The biaxial strain in the (110) plane at which the mean nearest-neighbour distance of Ti2C (Fd-3m) reaches 2.1166 Å, within 0.0010 Å, is determined from calculations with GFN1-xTB in tblite. Runs are possible at -1.6, -0.8, 0, +0.8 and +1.6 % only, and no other settings were considered.

A first run at 0 % gives 2.1284 Å.

It is known that stretching a crystal usually moves its atoms apart. With the value so far too high, -0.8 % was therefore calculated next, giving 2.1171 Å.

The target value, 2.1166 Å, is thus reached within the tolerance, and the search was stopped.